We look for the biaxial strain in the (001) plane at which ZnSnTeC (I2_12_12_1) has a volume per atom of 21.906 Å³, within 0.050 Å³, using PET-OMat-S calculations in UPET. Calculations are available only at the following settings: -2, -1, 0, +1 and +2 %.

Starting at 0 %, the run gives 22.407 Å³. So far the result is too high. It is known that stretching a crystal usually gives it more volume. The search therefore continues with -2 % and obtains 21.922 Å³. After two runs, the setting -2 % gives 21.922 Å³ and meets the target of 21.906 Å³.